Task: find the biaxial strain in the (001) plane at which the minimum direct gap of Rb2InAgCl6 (Fm-3m) reached 2.236 eV, within 0.009 eV. Calculations were run with HSE06@PBE in GPAW. Geometry: relaxed with r2SCAN prior to the calculations recorded here. Runs were possible only at -1.5, -1, -0.5 and 0 %.

First run at 0 %: 2.358 eV. The result of the first run, made at an end of the range of settings, was too high. That left only the settings on one side. -0.5 % was tried next and gave 2.309 eV. Still short of the target after a step in the right direction, so the setting was moved on to -1 %. Result: 2.262 eV. A linear estimate placed the target at about -1.28 %. The run was made at -1.5 % instead, as the nearest possible setting, and gave 2.216 eV. Neither -1.5 % nor -1 % gave a result within the tolerance, although the target of 2.236 eV fell between them and no setting lay between the two. The nearest result was 2.216 eV, from -1.5 %. Interpolating linearly between them gave an estimate of about -1.28 %.